The question is at which strain along [001] under uniaxial stress the density of VMo3P4 (Pmm2) reaches 6.685 g/cm³, within 0.005 g/cm³. I answered it with PBE calculations in GPAW. The available settings for runs are 0, +1, +2 and +3 %, and no others.

Starting at +3 % gives 6.617 g/cm³.

The value so far is too low. Since stretching a crystal usually lowers its density, the next run was +2 %, which gave 6.650 g/cm³.

A linear estimate through the last two runs gives about +0.9 %. +1 % is the nearest setting there, with 6.684 g/cm³.

This lies within the tolerance of the target, which ends the search.